### Crystals that contain tantalum screened by minimum direct gap

One candidate at a time, PBEsol calculations in VASP 6.6.1 give the minimum direct gap of 11 crystals that contain tantalum until one reaches 0.6 eV, within 0.1 eV. Candidates and their formation energy, from earlier calculations:

| candidate | formation energy (eV/atom) |
|---|---|
| TaPbNO2 (P4/mmm) | -1.63 |
| TaNbAl2O8 (C2) | -2.94 |
| Ta2Sn2Pb4O13 (Imm2) | -2.00 |
| TaAl2PO8 (P2) | -2.71 |
| CaTaNO2 (P4/mmm) | -2.38 |
| TaNbAg2O6 (R3) | -1.99 |
| TaAlPb2O6 (Fm-3m) | -2.32 |
| LaLuTa2O8 (P2) | -3.34 |
| TaNbP2O10 (Pm) | -2.23 |
| TaPO5 (P4/nmm) | -2.66 |
| Sr2TaInO6 (Fm-3m) | -2.75 |

For crystals that contain tantalum, a higher formation energy has mostly come with a smaller minimum direct gap in earlier results, and the choice uses this. To begin, TaPO5 was calculated. It gives 4.2 eV. To bring the value down, the next candidate has a higher formation energy: TaPbNO2 (-1.63 eV/atom). It returns 0.5 eV. With this result, the crystal sought is identified.